Exercise: at which biaxial strain in the (0001) plane does the minimum direct gap of MgI2 (CdI2 type) reach 3.379 eV, within 0.020 eV? We answer this with calculations using rVV10 in the unnamed plane-wave code. Calculations are available only at -1.6, -0.8, 0, +0.8 and +1.6 %.

Start with 0 %. The calculation returns 3.274 eV.

We are too low, but one run cannot show the way. The next run is at −1.6 %. It gives 3.480 eV.

The last two runs define a straight line. On it, the target lies at roughly −0.82 %. The closest setting we can use is −0.8 %, which gives 3.393 eV.

This value is close enough to the target of 3.379 eV. The search stops here.